## Which biaxial strain in the (001) plane gives Ti4VCN4 (Immm) the mean nearest-neighbour distance we want

Using PET-OMAD-S in UPET 0.3.1, we look for the biaxial strain in the (001) plane at which Ti4VCN4 (Immm) reaches a mean nearest-neighbour distance of 2.0775 Å, allowing 0.0010 Å either way. The available settings are -1.5, -1, -0.5 and 0 %, and no others can be run.

Our first run is at 0 %, with a result of 2.0853 Å.

The value so far is too high. Since stretching a crystal usually moves its atoms apart, the next setting to try is −0.5 %, and it gives 2.0771 Å.

This is close enough to the target of 2.0775 Å, which ends the search after two runs.

For reference, interpolation between the runs gives about −0.476 % for exactly 2.0775 Å.